## Finding the pressure that gives K2NaBiF6 (P4/mmm) a set density

We sought the pressure at which the density of K2NaBiF6 (P4/mmm) reached 4.28 g/cm³ to within 0.03 g/cm³, using PET-OMAD-S calculations in UPET. The search was limited to the settings for which runs were possible, namely 0, 1.5, 3 and 6 GPa.

At 1.5 GPa, the first result was 3.93 g/cm³. The result so far was too low. It is known that pressure raises the density, so 6 GPa was chosen next and gave 4.28 g/cm³. The value was within the tolerance, which ended the search.